### Finding the biaxial strain in the (001) plane that gives Hf2CN (P4/mmm) a specified maximum zone-centre phonon frequency without LO shift

For Hf2CN (P4/mmm), the biaxial strain in the (001) plane is sought at which the maximum zone-centre phonon frequency without LO shift equals 564.05 cm⁻¹ within a tolerance of 4.00 cm⁻¹. The calculations are done with PET-MAD-S 1.6 in UPET 0.3.1. The settings for which runs can be made are limited to -2.4, -1.6, -0.8 and 0 %. Values between or beyond these cannot be calculated.

The search begins at 0 %, where the result is 518.49 cm⁻¹. The first run, at the extreme setting, gave a value that was too low, which leaves only one direction open. The run at -1.6 % comes next and yields 551.59 cm⁻¹. Drawing a straight line through the last two points puts the target near -2.20 %. The next run is therefore made at -2.4 %, the nearest available setting, and gives 571.28 cm⁻¹. Since -2.4 % and -1.6 % are adjacent settings whose results enclose the target of 564.05 cm⁻¹, and neither lies within the tolerance, no suitable setting exists. The best available is -2.4 %, giving 571.28 cm⁻¹. A linear estimate between the two results puts the target at about -2.11 %.

The table below summarises every run described so far, arranged in the order of execution.

<table>
<tr><th>strain (%)</th><th>max. phonon at Γ, no LO shift (cm⁻¹)</th></tr>
<tr><td>0</td><td>518.49</td></tr>
<tr><td>-1.6</td><td>551.59</td></tr>
<tr><td>-2.4</td><td>571.28</td></tr>
</table>